**Screening of crystals of two elements for a specified band gap**

Which of 10 crystals of two elements comes to a band gap of 2.69 eV, within 0.10 eV, was determined through successive WC calculations in GPAW, one candidate per run. The atomic positions and cell shapes had been optimized beforehand with PBEsol. The table below gives the known mean atomic mass of every candidate.

| candidate | mean atomic mass (u) |
|---|---|
| HfO2 (I4_1/amd) | 70.16 |
| Ge3N4 (P31c) | 39.13 |
| Fe3Te4 (C2/m) | 96.85 |
| Co4N (Pm-3m) | 49.95 |
| SnO2 (Fddd) | 50.24 |
| Li2O (Pn-3m) | 9.96 |
| Nb7Fe6 (R-3m) | 75.80 |
| PbSe (rock salt) | 143.09 |
| Sn3N4 (P31c) | 58.88 |
| GeSn (I-4m2) | 95.67 |

For crystals of two elements, earlier calculations indicate that the band gap is mostly smaller where the mean atomic mass is higher. The search made use of this.

1. For Ge3N4, the first crystal calculated, the band gap is 2.18 eV.
2. Since the value falls short of the target, the next candidate is Li2O, whose mean atomic mass is lower at 9.96 u. Its result is 2.65 eV.

This crystal is therefore the one that was sought, and the search ended there.